We want a crystal among 8 crystals that contain indium whose estimated Vickers hardness is 1.55 GPa to within 0.06 GPa. Each candidate is calculated separately with SevenNet-0 in SevenNet 0.13.0. From earlier calculations, the candidates have the following formation energies:

| candidate | formation energy (eV/atom) |
|---|---|
| AlGa3InAs5 (Imm2) | -0.347 |
| AlGa3In2P6 (P3m1) | -0.368 |
| GaIn5As2N4 (P31m) | 0.122 |
| Ga3InSbAs3 (Amm2) | -0.258 |
| Al3In3SbAs4P (Cm) | -0.332 |
| In3SbAsN (P3m1) | 0.150 |
| AlGa3In2Sb6 (P3m1) | -0.128 |
| AlGa3In2As6 (P3m1) | -0.314 |

In earlier results on crystals that contain indium, the estimated Vickers hardness was mostly lower for those with a higher formation energy. This trend guides the choice.

The search starts with AlGa3In2Sb6, which yields 2.05 GPa.

To bring the value down, the next choice has a higher formation energy: GaIn5As2N4, with 0.122 eV/atom, giving 3.56 GPa.

GaIn5As2N4 goes against the rule of thumb, since its result lies further from the target. The formation energy alone does not decide the outcome. Since the value exceeds the target, we pick In3SbAsN, with a higher formation energy of 0.150 eV/atom. Its result is 1.51 GPa.

With this result, the crystal fits the target of 1.55 GPa, and no further candidates are needed. The search took three runs.